Selection from crystals of two elements for a given longitudinal speed of sound

Which of 12 crystals of two elements has a longitudinal speed of sound of 6.06 km/s, within 0.10 km/s? Longitudinal speed of sound is calculated one candidate at a time with PBE in VASP. Each candidate already has a calculated volume per atom, listed below.

| candidate | volume per atom (Å³) |
|---|---|
| MnPd3 (Cu3Au type) | 15.074 |
| Co3Ru (Cu3Au type) | 11.428 |
| YMg (CsCl type) | 27.438 |
| TiZn3 (Cu3Au type) | 15.100 |
| Cu2O (Pn-3m) | 13.330 |
| AgBr (rock salt) | 24.875 |
| NiAg3 (Cmmm) | 16.044 |
| LaO (rock salt) | 17.166 |
| SnS (rock salt) | 25.012 |
| WN (NiAs type) | 10.242 |
| ScS (rock salt) | 17.800 |
| PdSe2 (Pa-3) | 20.519 |

Earlier results for crystals of two elements show that those with a larger volume per atom mostly have a lower longitudinal speed of sound. This guides the choice.

First candidate: AgBr, longitudinal speed of sound 2.84 km/s.

The result is too low, so Co3Ru follows, its volume per atom smaller at 11.428 Å³. Result 6.05 km/s.

This crystal meets the target of 6.06 km/s within tolerance. Search ends.